Calculations with PBEsol+D3 in SIESTA 5.4.2, done one candidate at a time, are used to find which of 12 crystals of three elements has a density of 7.000 g/cm³ within 0.200 g/cm³.

For every candidate the mean atomic mass is already available:

```
candidate        mean atomic mass (u)
Mg5CdS6 (P31m)                  35.52
Ga2SeS (R3m)                    62.62
In2SeS (R3m)                    85.17
Al5InSb6 (P31m)                 81.69
Ge3Sn3N8 (Pm)                   49.01
Al2SeS (R3m)                    41.25
Si2PbC3 (P3m1)                  49.90
Sb4Se3S3 (Cm)                   82.01
BiSbTe3 (R3m)                  142.71
Ga5Sb4As (Imm2)                 91.06
BiSbSe3 (R3m)                  113.53
Mg5ZnO6 (C2/m)                  23.57
```

For crystals of three elements, earlier results show that the density is mostly higher where the mean atomic mass is higher. This rule guides which candidate comes next.

A first calculation, for Al2SeS, yields 3.008 g/cm³.

Since the result falls short of the target, BiSbTe3 follows, its mean atomic mass being higher at 142.71 u. The result is 7.364 g/cm³.

Too high a value calls for a lower mean atomic mass. The candidate Ga5Sb4As, with 91.06 u, is calculated next and gives 5.517 g/cm³.

The value is below the target. A candidate with a higher mean atomic mass, BiSbSe3 at 113.53 u, gives 7.027 g/cm³.

After four runs, BiSbSe3 is found to meet the target with a result of 7.027 g/cm³.